SiGeN2O (Cm): choosing the biaxial strain in the (001) plane to reach a given volume per atom

At what biaxial strain in the (001) plane does the volume per atom of SiGeN2O (Cm) come to 12.822 Å³, within 0.020 Å³? Calculations with MACE-MPA-0 in MACE provide the answer. I could run the calculations only at the following settings: -1.5, -1, -0.5 and 0 %.

My first calculation was made at 0 % and gave 13.131 Å³. It is known that stretching a crystal usually gives it more volume. Because the current value was too high, this pointed to -0.5 % as the next setting, and the run there gave 13.025 Å³. According to a linear estimate, the target lies at about -1.46 %. The run at -1.5 %, as close to this as the settings allow, gave 12.809 Å³. This is within the tolerance, so the search ended there after three runs.